The 9 candidates are crystals that contain tantalum, and the aim is a formation energy of -0.389 eV/atom within 0.020 eV/atom. Calculations use PBE+D3(BJ) in the unnamed plane-wave code, one candidate per run. Known mean nearest-neighbour distance of the candidates, from previous calculations:

```json
[
  {"candidate": "TaSbBr8 (P2/m)", "mean nearest-neighbour distance (Å)": 2.5634},
  {"candidate": "TaWSe4 (P-6m2)", "mean nearest-neighbour distance (Å)": 2.5635},
  {"candidate": "TaReS4 (P-6m2)", "mean nearest-neighbour distance (Å)": 2.4240},
  {"candidate": "TaNbS4 (P-6m2)", "mean nearest-neighbour distance (Å)": 2.4676},
  {"candidate": "TaNbWSe4S2 (Cm)", "mean nearest-neighbour distance (Å)": 2.4899},
  {"candidate": "TaWS4 (P-3m1)", "mean nearest-neighbour distance (Å)": 2.4358},
  {"candidate": "TaRhTe4 (Pmn2_1)", "mean nearest-neighbour distance (Å)": 2.6918},
  {"candidate": "TaMoSe2S2 (P3m1)", "mean nearest-neighbour distance (Å)": 2.4760},
  {"candidate": "Ta2PdP3F3 (Cm)", "mean nearest-neighbour distance (Å)": 2.2098}
]
```

Earlier results for crystals that contain tantalum show that those with a larger mean nearest-neighbour distance mostly have a higher formation energy. This was used to guide the choice.

For TaMoSe2S2, taken first, the formation energy is -0.903 eV/atom.

The value lies below the target. A larger mean nearest-neighbour distance is therefore sought, and TaRhTe4, at 2.6918 Å, gives -0.398 eV/atom.

This crystal matches the target, so the search is stopped. Total: two runs.